For SnSiO4 (Cmmm), the strain along [100] under uniaxial stress is sought at which the band gap equals 2.935 eV to within 0.009 eV. The calculations use r2SCAN in VASP 6.6.1. Runs may be made at -1, -0.5, 0, +0.5 and +1 %. No other settings are possible.

Starting at 0 %, the result is 2.983 eV. The value is too high, but a single run does not indicate the direction. A second run at -0.5 % gives 3.031 eV. By a linear estimate from the last two runs, the target lies near +0.50 %. The closest available setting, +0.5 %, gives 2.937 eV. Since this is within the tolerance, the search is closed, having taken three runs in total.